The question is which of 8 films with (010) faces that contain phosphorus has an electron affinity of 4.35 eV, within 0.03 eV. The electron affinity is calculated for one candidate at a time with PBEsol in GPAW. These calculations start from structures relaxed earlier with PBE.

Earlier calculations provide the band gap for all candidates, listed here.

| candidate | crystal structure | film | band gap (eV) |
|---|---|---|---|
| Al2GaInP4(010) | Cm | 4.0 Å | 2.1 |
| Ga3Sb2P(010) | Imm2 | 19.0 Å | 0.2 |
| AlGa2As2P(010) | Imm2 | 4.0 Å | 1.8 |
| Al2GaAsP2(010) | Imm2 | 11.8 Å | 1.0 |
| AlGaInP3(010) | Imm2 | 6.0 Å | 0.4 |
| Al2AsP(010) | Cm | 11.9 Å | 1.1 |
| AlGa2InP4(010) | Cm | 4.0 Å | 2.0 |
| AlGa3AsP3(010) | Cm | 7.9 Å | 1.3 |

Earlier results for films with (010) faces that contain phosphorus show that those with a larger band gap mostly have a smaller electron affinity. This guides the choice of the next candidate.

1. The calculation for AlGa3AsP3(010), the first candidate, gives 4.09 eV.
2. That is too low, so the next candidate should have a smaller band gap: Al2GaAsP2(010), with 1.0 eV. It gives 4.34 eV.

That matches the target of 4.35 eV, and the search stops after two runs.